## Finding the biaxial strain in the (001) plane at which Cu3Ag (Cu3Au type) reached a chosen in-plane stress

The task was to find the biaxial strain in the (001) plane that brought the in-plane stress of Cu3Ag (Cu3Au type) to -1.91 GPa, within 0.30 GPa. Each run was a PBEsol calculation done in VASP 6.6.1. We restricted ourselves to -2, -1, +1 and +2 %, because no calculations could be carried out at any other setting.

As a starting point we chose +2 %. The result was 2.38 GPa. We were too high at this stage. Since more stretching needs more tensile stress, we moved to -1 %, on the side that should correct this. That run gave -1.84 GPa. Since this was close enough to the target of -1.91 GPa, no further runs were needed.